For MoS2 (P6_3/mmc), which pressure brings the lattice parameter a to 3.1458 Å, within 0.0010 Å? We calculate it with SevenNet-0+D3(BJ), using SevenNet. Only 0, 1.5, 3 and 4.5 GPa are possible settings for a run here.

We start at 0 GPa and get 3.1559 Å. The current value is too high, and pressure usually shortens the lattice parameters. So the next run uses 3 GPa. The result is 3.1371 Å. Drawing a line through the last two points puts the target near 1.6 GPa. We take 1.5 GPa, the closest option, and get 3.1457 Å. 3.1457 Å at 1.5 GPa is close enough to 3.1458 Å, reached after three runs.

Laid out in one table, in the order they were done, the runs look like this:

```
pressure (GPa),a (Å)
0,3.1559
3,3.1371
1.5,3.1457
```